Problem: at which biaxial strain in the (0001) plane does the density of Ta2NbN3 (P-62m) reach 12.598 g/cm³, within 0.020 g/cm³? I answer this with PBE calculations in Quantum ESPRESSO. For the calculations, I am limited to -1.5, -1, -0.5 and 0 %.

Starting at -1.5 %, I get 12.903 g/cm³.

So far the value is too high. From physics, stretching a crystal usually lowers its density. I therefore continue with -0.5 %, and the result is 12.691 g/cm³.

A linear estimate from the last two runs puts the target at about -0.06 %. I use the nearest setting, 0 %, and obtain 12.587 g/cm³.

The result lies within the tolerance, and I end the search.